## Finding the strain along [010] under uniaxial stress that sets the mean nearest-neighbour distance of VMnSi2 (P2_1)

At which strain along [010] under uniaxial stress does the mean nearest-neighbour distance of VMnSi2 (P2_1) reach 2.3479 Å, within 0.0010 Å? MACE-MPA-0 calculations in MACE are used to find out. Runs are available only at -3.6, -2.4, -1.2 and 0 %.

A first calculation at 0 % yields 2.3624 Å.

Because stretching a crystal usually moves its atoms apart, a value that is too high calls for a move toward -2.4 %. That run gives 2.3478 Å. The search is complete after two runs, since this value is within the tolerance.